# The electron affinity of films that contain oxygen and a search for a target value

There are 8 films that contain oxygen to choose from, and the one wanted has an electron affinity of 2.01 eV, to within 0.09 eV. Its electron affinity is found by calculations with RPBE in SIESTA, done for one candidate after another. Before these calculations, the crystal structures were relaxed with PBEsol, which is another method.

From previous calculations, the band gap is known for all of the candidates. These values are collected in the table.

| candidate | crystal structure | film | band gap (eV) |
|---|---|---|---|
| LaMg2TaO6(11-20) | R-3 | 5.6 Å | 3.686 |
| ZrHfO4(110) | I4_1/a | 7.1 Å | 3.582 |
| YNbO4(001) | P2/c | 10.5 Å | 3.471 |
| HfTiO4(100) | C2/m | 15.1 Å | 2.231 |
| AlInO3(010) | Cc | 6.1 Å | 2.169 |
| LaLuY2O6(11-20) | P3m1 | 7.4 Å | 3.155 |
| Ga2O3(100) | C2/m | 11.9 Å | 2.321 |
| Al2O3(10-11) | R-3c | 3.9 Å | 3.466 |

Earlier results for films that contain oxygen show that those with a larger band gap mostly have a lower value of the electron affinity. This was used to guide the choice of candidates.

YNbO4(001) is calculated first, with a result of 3.33 eV. This is too high, so the next candidate has a larger band gap: LaMg2TaO6(11-20), with 3.686 eV. It gives 1.96 eV. The search is complete: LaMg2TaO6(11-20) gives 1.96 eV, after two runs in total.